Here the pressure is varied until the calculated shortest interatomic distance of NaRhS2O8 (C2/m) lies within 0.001 Å of 1.443 Å. All runs use PBEsol in the unnamed plane-wave code. The available settings are -2, -1, 0, 3, 7, 15, 30 and 50 GPa, and runs at any other setting are not possible.

A first calculation at 0 GPa yields 1.446 Å.

The value obtained so far is too high. Because pressure usually brings the atoms closer together, the search moves to 7 GPa, which gives 1.441 Å.

The linear estimate from the last two runs is about 4.2 GPa. Taking the nearest available setting, 3 GPa, the calculation gives 1.443 Å.

The result is within the tolerance, so the workflow accepts it and stops the search.